Screening of films with (11-20) faces for a chosen surface energy

The question is which of 11 films with (11-20) faces has a surface energy of 1.05 J/m², within 0.03 J/m². The surface energy is calculated with PET-OMAD-S+D3(BJ) in UPET 0.3.1, one candidate at a time. The following table gives the mean nearest-neighbour distance of the candidates. These values come from earlier calculations.

```
candidate           crystal structure    film  mean nearest-neighbour distance (Å)
In2AsP(11-20)                     R3m   4.2 Å                                2.533
GaAlSb2(11-20)                    R3m   6.5 Å                                2.629
Al2Ga3P5(11-20)                   R3m   3.9 Å                                2.287
Al5As2P3(11-20)                   R3m   4.0 Å                                2.323
AlB2P3(11-20)                    P3m1   5.1 Å                                1.983
ZnTe(11-20)                  wurtzite   6.4 Å                                2.569
AlBN2(11-20)                     P3m1   5.7 Å                                1.543
Zn4CdTe2Se3(11-20)                R3m   4.2 Å                                2.445
MgZnHgS3(11-20)                  P3m1   7.9 Å                                2.345
AlGaInP3(11-20)                  P3m1   6.0 Å                                2.357
Al2SbP(11-20)                     R3m  14.4 Å                                2.413
```

Earlier results for films with (11-20) faces show a trend. Those with a larger mean nearest-neighbour distance mostly have a lower surface energy. This guides the choice of candidates.

The search starts with Al2SbP(11-20). The calculated surface energy is 0.87 J/m². The result falls short. The search moves to a smaller mean nearest-neighbour distance. The candidate is Al2Ga3P5(11-20), at 2.287 Å. The result is 1.04 J/m². Its value meets the target of 1.05 J/m² within the tolerance. The search stops with this crystal.